For 14 crystals that contain magnesium, the c-axis product of resistivity and mean free path is computed one by one with r2SCAN using the unnamed code, until a value of 9.757 ×10⁻¹⁶ Ω m² within 1.000 ×10⁻¹⁶ Ω m² is found.

The table below lists the candidates together with their volume per atom, as obtained in earlier calculations.

| candidate | structure | volume per atom (Å³) |
|---|---|---|
| SrMg2ZnIn | I4mm | 26.018 |
| SrMg2AlIn | I4mm | 26.873 |
| Mg2Ni3P | R-3m | 12.604 |
| Mg2Ni3B | R-3m | 11.500 |
| BaMgIn3 | I-4m2 | 29.515 |
| SrMg2InGe | I4mm | 25.490 |
| BaMgGa3 | I-4m2 | 23.665 |
| MgTaPt2 | P4/mmm | 15.823 |
| MgNbPt2 | P4/mmm | 15.825 |
| MgZr3 | I4/mmm | 22.512 |
| Y3Mg2Al | P-3m1 | 26.000 |
| MgZn2Cu | P4/mmm | 14.634 |
| MgAuSn | P6_3mc | 22.267 |
| MgRu | WC type | 15.129 |

Earlier results for crystals that contain magnesium show that a larger volume per atom mostly goes with a larger c-axis product of resistivity and mean free path. This is used to guide the choice of candidates.

The first crystal calculated is BaMgGa3, with a c-axis product of resistivity and mean free path of 26.141 ×10⁻¹⁶ Ω m². The value exceeds the target. Next, MgNbPt2 is chosen for its smaller volume per atom (15.825 Å³), and 12.784 ×10⁻¹⁶ Ω m² is obtained. By a straight line through the last two points, the target lies near a volume per atom of 14.048 Å³. MgZn2Cu, with 14.634 Å³, comes closest and gives 9.824 ×10⁻¹⁶ Ω m². This crystal is accordingly taken as the one that was looked for, and no further crystals are examined.